Which of 10 crystals of space group C2/m that contain selenium has a net spin moment per atom of 2.8 μB, within 0.1 μB? I worked through them one at a time with PBE+U calculations in VASP. The table below lists the volume per atom of every candidate, as known from earlier calculations.

```
candidate    volume per atom (Å³)
MnCr2Se2O10                 13.71
Li2Ni2SeO6                  10.07
CrTlSe2O8                   16.44
K2CoSe2O6                   15.57
Ba2GdAg5Se6                 26.40
K2Ni3Se4O12                 15.63
Cs2CoSe2O6                  18.39
Na2Co2SeO6                  11.74
KMn2Se2O10                  15.43
SrEu4Se5                    30.58
```

Among crystals of space group C2/m that contain selenium, a larger volume per atom has mostly gone with a larger net spin moment per atom in earlier results. I relied on that when picking candidates.

I started with Cs2CoSe2O6, which gives 0.0 μB. The value is too low, so SrEu4Se5 is tried next for its larger volume per atom of 30.58 Å³. It gives 2.8 μB. That matches 2.8 μB, so this is the crystal I was after, found in two runs.